The aim is to find, among 12 crystals of space group R32, a crystal whose density is 4.7 g/cm³ to within 0.4 g/cm³. The density was computed with LAK in VASP, one candidate at a time. Before the search, the mean atomic mass of each candidate was already available. It is listed below.

| candidate | mean atomic mass (u) |
|---|---|
| TaV2N3 | 54.14 |
| LaScAl2O6 | 33.38 |
| VW2N3 | 76.77 |
| Ta3CN2 | 97.15 |
| LuYAl2O6 | 41.38 |
| SrTiAl2O6 | 28.54 |
| BaZrAl2O6 | 37.85 |
| Mg5Pb | 54.79 |
| SrSc2TiO6 | 32.14 |
| Ta3C2N | 96.81 |
| SrZrAl2O6 | 32.88 |
| SrTiGa2O6 | 37.09 |

For crystals of space group R32, earlier results indicate that the density is mostly higher where the mean atomic mass is higher. The choice of candidates follows this trend.

The search begins with SrTiGa2O6. Its density is 5.4 g/cm³.

Since the result is too high, we moved to a lower mean atomic mass and calculated SrZrAl2O6 (32.88 u), obtaining 5.2 g/cm³.

The value lies above the target. A crystal with a lower mean atomic mass is therefore next: SrTiAl2O6, whose mean atomic mass is 28.54 u. It gives 4.6 g/cm³.

This crystal therefore meets the requirement, and no further candidates need to be calculated.